**Which of the crystals with the wurtzite structure has the wanted minimum direct gap**

Which of 9 crystals with the wurtzite structure has a minimum direct gap of 1.403 eV, within 0.100 eV? The minimum direct gap is calculated with AM05 in SIESTA, one candidate at a time. From earlier calculations, the mean nearest-neighbour distance is known for every candidate:

```
candidate  mean nearest-neighbour distance (Å)
BSb                                      2.273
ZnO                                      1.971
CdSe                                     2.661
SiC                                      1.891
SiGe                                     2.411
CdTe                                     2.836
AlN                                      1.894
AlP                                      2.378
CdS                                      2.542
```

Among crystals with the wurtzite structure, a larger mean nearest-neighbour distance has mostly gone with a smaller minimum direct gap in earlier results. The search uses this as a guide.

AlP is the first candidate. Its minimum direct gap is 2.333 eV.

Too high. Next comes CdSe, whose mean nearest-neighbour distance is larger at 2.661 Å, and it gives 0.724 eV.

Using a straight line through the last two results, the target mean nearest-neighbour distance is about 2.542 Å. Among the remaining candidates CdS is closest, at 2.542 Å, and yields 1.344 eV.

The search is complete, since this crystal's result is within the tolerance.